**Candidates from crystals that contain rubidium for a required Fermi velocity**

Search over 10 crystals that contain rubidium for a Fermi velocity of 3.909 ×10⁵ m/s, to within 0.100 ×10⁵ m/s. Calculations: PBEsol in GPAW, one crystal at a time. Table of volumes per atom for the candidates, taken from earlier calculations:

\begin{tabular}{lrr}
\hline
candidate & structure & volume per atom (Å³) \\
\hline
RbMnTe2 & I-4m2 & 32.846 \\
Cs3Rb & Fm-3m & 101.350 \\
RbO & rock salt & 21.810 \\
RbN2 & I4/mmm & 20.746 \\
RbI3 & I4/mmm & 40.789 \\
RbVO2 & P4/mmm & 14.341 \\
RbTiSeO & Pmm2 & 24.673 \\
Cs2Rb & Fmmm & 100.114 \\
RbCl3 & I4/mmm & 25.803 \\
RbO & zinc blende & 29.885 \\
\hline
\end{tabular}

Earlier results for crystals that contain rubidium show that those with a larger volume per atom mostly have a higher Fermi velocity. Used this to choose the next candidate.

1. Run 1: Cs3Rb, with a Fermi velocity of 4.457 ×10⁵ m/s.
2. The value is too high, so the next pick has a smaller volume per atom. Cs2Rb, with 100.114 Å³, gives 4.400 ×10⁵ m/s.
3. Too high, so next a crystal with a smaller volume per atom: RbI3 (volume per atom 40.789 Å³), which gives 4.723 ×10⁵ m/s.
4. The result for RbI3 moved away from the target, against the rule of thumb, so volume per atom is not all that counts. Carrying on. Going to a smaller volume per atom because the value is too high: RbTiSeO, volume per atom 24.673 Å³, result 1.935 ×10⁵ m/s.
5. The last two results, joined by a straight line, meet the target at a volume per atom of about 36.084 Å³. Of the remaining crystals, RbMnTe2 (32.846 Å³) is closest. It gives 3.932 ×10⁵ m/s.

Match found: this is the crystal that was looked for. Search closed.